### A target band gap among crystals that contain potassium

Using PBE in VASP, we go through 15 crystals that contain potassium one at a time, looking for a band gap of 3.90 eV within 0.20 eV. Earlier calculations give us the formation energy of every candidate, listed below.

```
candidate	formation energy (eV/atom)
K2NaNb3O9 (P3m1)	-2.5506
K2Au2I3Cl3 (Fmm2)	-0.8865
KTaO3 (Cmcm)	-2.4929
KScSn2O6 (Pmm2)	-1.9764
CsK3Cd4Sb4 (P2/m)	-0.3951
K2AgSb (Cmcm)	-0.4147
K6TaNbSe16 (C2)	-0.7091
KBaAl2Au2 (Cm)	-0.3391
KNaBi2O6 (R3)	-1.1735
KZrTiBiO6 (Cm)	-2.4936
KLaZrHfO6 (I-4)	-3.2469
K2Si3C (R32)	0.4541
K5AgS3 (P-62m)	-0.8130
K2LaLuS4 (C2/m)	-1.8814
KLiZrS3 (Cmcm)	-1.4995
```

Earlier results give a guide for crystals that contain potassium: when the formation energy is higher, the band gap is mostly smaller.

Our first calculation, for K5AgS3, gives 1.15 eV. Since the result is below the target, we pick KLaZrHfO6, with a lower formation energy of -3.2469 eV/atom. Result: 3.81 eV. This is the crystal we were looking for, found after two runs.